## Which biaxial strain in the (100) plane brings the electronic permittivity of PbBiClO2 (Cmcm) to its target value

We have been determining, by calculation with PBEsol in VASP, which biaxial strain in the (100) plane gives PbBiClO2 (Cmcm) an electronic permittivity of 6.00 to within 0.02. The calculations could only be carried out at -3, -2, -1 and 0 %, so the answer has to be read from these settings.

A first run at 0 % yielded 5.97. After the first run, made at an extreme of the range, came out too low, the direction of the search was fixed, and the following run at −1 % produced 6.05. The settings −1 % and 0 % are neighbours, and the target of 6.00 lies between their results, yet both miss it by more than the tolerance allows. The closest result came from 0 %, at 5.97, and a linear interpolation suggests the target would be reached at about −0.4 %.